### Finding the biaxial strain in the (001) plane that brings TiMoSi3Ge (C2) to a chosen mean nearest-neighbour distance

At which biaxial strain in the (001) plane does the mean nearest-neighbour distance of TiMoSi3Ge (C2) reach 2.5581 Å, within 0.0005 Å? Calculations with RPBE in SIESTA 5.4.2 answer this. Only the settings -2.25, -1.5, -0.75 and 0 % are available for calculation.

The first run, at 0 %, gives 2.5554 Å. The search starts at an extreme setting, and the value there is too low. That leaves only one direction to go. Setting -0.75 % comes next and yields 2.5584 Å. That is within the tolerance, so the search stops here. Between the runs, an interpolation puts the exact target of 2.5581 Å at about -0.675 %.